**The biaxial strain in the (001) plane at which Nb2MoO8 (Cmm2) reaches a set minimum direct gap**

At which biaxial strain in the (001) plane does the minimum direct gap of Nb2MoO8 (Cmm2) come to 1.843 eV, within 0.010 eV? The search answers this with r2SCAN calculations in VASP 6.6.1. Calculations are available only at 0, +1, +2 and +3 %.

The starting point is 0 %. There the value is 2.043 eV. A value that is too high came from the first run. That run used a setting at the end of the range. The remaining candidates all lie on one side. +2 % comes next. The result is 1.889 eV.

A linear estimate gives about +2.6 %. The run is made at +3 %, as close as the settings allow. The result is 1.817 eV. Between +2 % and +3 % there is no further setting. Their results enclose the target of 1.843 eV. Neither lies within the tolerance. +3 % is closest, with 1.817 eV. The target would be reached at about +2.6 % on a straight line.